## Crystals that contain tellurium screened for a prescribed band gap

Among 10 crystals that contain tellurium, the one with a band gap of 2.09 eV, within 0.08 eV, is sought. The band gap is calculated with evGW@r2SCAN in VASP for one candidate at a time. Prior to these calculations, all structures were relaxed with PBEsol. The following table gives the known mean atomic mass of every candidate.

| candidate | structure | mean atomic mass (u) |
|---|---|---|
| Zn2Be3CdTe3Se3 | P31m | 74.2 |
| Mg2ZnPbTe4 | Cm | 103.9 |
| ZnBeTeSe | P3m1 | 70.2 |
| MgCdTeSe | P3m1 | 85.8 |
| Mg2ZnCdTe4 | Cm | 92.1 |
| AgBiTe2 | R3m | 143.0 |
| ZnCdTeSe | P3m1 | 96.1 |
| ZnCd3Te4 | P-43m | 114.1 |
| LiIn3Sb2Te2 | P-4m2 | 106.3 |
| Mg2ZnHgTe4 | Cm | 103.1 |

In earlier results for crystals that contain tellurium, the band gap is mostly smaller when the mean atomic mass is higher. The selection of candidates is based on this.

1. For LiIn3Sb2Te2, the first candidate, the calculated band gap is 1.07 eV.
2. A lower mean atomic mass is sought in the next candidate because the last result lies below the target. This leads to Zn2Be3CdTe3Se3, with 74.2 u, which gives 2.94 eV.
3. A linear estimate from the last two results places the target near a mean atomic mass of 88.8 u. The closest remaining candidate is MgCdTeSe, at 85.8 u, which yields 2.53 eV.
4. Drawing a straight line through the last two points, the target should sit near a mean atomic mass of 98.2 u. ZnCdTeSe is nearest among those left, with 96.1 u, and comes out at 2.09 eV.

For ZnCdTeSe, the calculated value of 2.09 eV is sufficiently close to the target, so no further candidates are needed.